Which of the films with (110) faces has the ionisation energy we want

So we have 11 films with (110) faces to pick from. Target ionisation energy: 4.975 eV, tolerance 0.090 eV. Calculations are LDA in CP2K, one crystal at a time. Earlier calculations gave the mean nearest-neighbour distance for every candidate. The table lists them.

| candidate | crystal structure | film | mean nearest-neighbour distance (Å) |
|---|---|---|---|
| TiSnS4(110) | – | 8 Å, S at the surface | 2.364 |
| Mg2ZnSnO4(110) | – | 8 Å, Sn at the surface | 2.094 |
| AlSb(110) | zinc blende | 4.4 Å | 2.585 |
| MgO(110) | zinc blende | 6.4 Å | 1.905 |
| AlN(110) | zinc blende | 6.2 Å | 1.804 |
| GaSb(110) | zinc blende | 4.3 Å | 2.578 |
| ScAsO4(110) | I4_1/amd | 9.5 Å | 1.760 |
| SnSe(110) | rock salt | 12.6 Å | 2.762 |
| Ga2Cu2Te3S(110) | – | 8 Å, S at the surface | 2.395 |
| TiO2(110) | I4_1/amd | 6.7 Å | 1.830 |
| ZrO2(110) | I4_1/amd | 5.7 Å | 1.950 |

In films with (110) faces, earlier results link the two the other way round. A larger mean nearest-neighbour distance mostly means a lower ionisation energy. We let that steer the choice. For TiO2(110), the ionisation energy is 6.747 eV. That's our starting point. Too high. So next we want a larger mean nearest-neighbour distance. That's Ga2Cu2Te3S(110), at 2.395 Å. It gives 5.140 eV. Above target. Next is GaSb(110), whose mean nearest-neighbour distance is larger, at 2.578 Å. We get 4.932 eV. That matches 4.975 eV. This is the one. It took three runs.